Adjusting pressure to reach a set lattice parameter c for HfTiO4 (P-4m2)

This report covers a search for the pressure that gives HfTiO4 (P-4m2) a lattice parameter c of 5.139 Å within 0.010 Å, based on PBE calculations in VASP. Runs can only be made at the following settings: 0, 5, 10 and 20 GPa.

A first run at 10 GPa gives a value of 5.076 Å.

Status: the value is too low. It is known that pressure usually shortens the lattice parameters. Setting 5 GPa lies on the side this indicates, and its result is 5.144 Å.

This is within tolerance of the target, and the search ends.

Exactly 5.139 Å would correspond to about 5.37 GPa, by interpolation between runs.